# Which of the crystals that contain strontium has the density of states near the Fermi level we are after

Here is the search for a density of states near the Fermi level of 0.22 states/eV per atom, within 0.02 states/eV per atom, among 9 crystals that contain strontium. Each candidate was calculated in turn with PBE in Elk. Before these calculations, I relaxed the structures with PBEsol. Here are the known values of the mean atomic mass for all the candidates.

```
candidate	mean atomic mass (u)
SrNiAgAs2 (I-4m2)	80.8
SrSi (Cmcm)	57.9
SrAl2Si2 (P-3m1)	39.6
SrHg (CsCl type)	144.1
SrCd (CsCl type)	100.0
SrAl4 (I4/mmm)	39.1
SrPt2 (cubic Laves)	159.3
SrGa2 (P6/mmm)	75.7
SrSi2 (CdI2 type)	47.9
```

The guide here was a trend from earlier results for crystals that contain strontium, in which a higher mean atomic mass mostly comes with a higher density of states near the Fermi level.

1. I started with SrPt2, which gave 0.67 states/eV per atom.
2. Since the result was too high, I moved to a crystal with a lower mean atomic mass, SrSi (57.9 u), and got 0.37 states/eV per atom.
3. With the result too high, SrAl2Si2 came next because of its lower mean atomic mass (39.6 u). It gave 0.14 states/eV per atom.
4. Going by a straight line through the last two results, a mean atomic mass of about 46.0 u should hit the target. That made SrSi2, with 47.9 u, the next choice, and it gave 0.23 states/eV per atom.

That matches the target of 0.22 states/eV per atom, so the search among the crystals ended here after four runs.